Among 10 crystals of four elements, I looked for one with a band gap of 3.823 eV within 0.100 eV, calculating the band gap with CAM-B3LYP in VASP 6.6.1 for one candidate at a time. The structures used here had been relaxed with PBEsol in advance.

The following table lists the mean atomic mass, already known for every candidate.

| candidate | mean atomic mass (u) |
|---|---|
| LiIn3P2Te2 (P-4m2) | 83.6 |
| NaIn3P2Te2 (P-4m2) | 85.6 |
| In3AuP2Te2 (P-4m2) | 107.3 |
| KIn3P2Te2 (P-4m2) | 87.6 |
| ScInAu2S4 (P222_1) | 85.2 |
| Zn3Be2Se4S (I-4m2) | 56.2 |
| Sr2ScBiO6 (R-3) | 52.5 |
| Be2Hg3Se4S (I-4m2) | 96.8 |
| Lu2NbVO8 (C2) | 51.8 |
| Ba2ScBiO6 (R-3) | 62.5 |

Among crystals of four elements, a higher mean atomic mass has in earlier calculations mostly gone together with a smaller band gap, and I relied on this to choose the next candidate.

My first calculation was for Sr2ScBiO6, giving 6.692 eV.

With the result too high, I selected KIn3P2Te2, which has a higher mean atomic mass of 87.6 u. It yielded 3.676 eV.

Drawing a straight line through the two most recent points, I expect the target at a mean atomic mass of roughly 85.9 u. I therefore calculated NaIn3P2Te2, whose mean atomic mass of 85.6 u is the closest left, and obtained 3.838 eV.

The crystal thus meets the criterion, and the search was complete after three runs.